Which of the 15 crystals of four elements has a Debye temperature of 149.9 K, to within 20.0 K? The Debye temperature is calculated for one candidate at a time with PET-MAD-S 1.6 in UPET. The table below gives the known mean atomic mass of every candidate.

```
candidate    structure  mean atomic mass (u)
Zr2HfNbN4        P-6m2                    64
NaInW2O8           I-4                    53
Hf2SiGeO8         C2/m                    49
InCuSeS           Pmm2                    72
Hf2WMoN4         P-6m2                    87
HfTi2CN2          Imm2                    52
PdPtSiGe        Pmc2_1                   101
TiNbSi2Ge2        F222                    57
CsPbICl2          Pmmm                   108
InAuPtSn          P3m1                   156
YAlGa2N4           R3m                    39
CsWN2F          P4/mmm                    73
ZnGeAsP     I2_12_12_1                    61
Cd4HgTe4S         Imm2                   119
YAlIn2N4         I-42m                    50
```

Earlier results for crystals of four elements show that those with a higher mean atomic mass mostly have a lower Debye temperature, and this guides the choice of the next candidate.

The first candidate is PdPtSiGe, with a calculated Debye temperature of 312.6 K. Too high. The next choice is Cd4HgTe4S, whose mean atomic mass of 119 u is higher, and it yields 153.3 K. The value is close enough to 149.9 K, so this is the crystal required.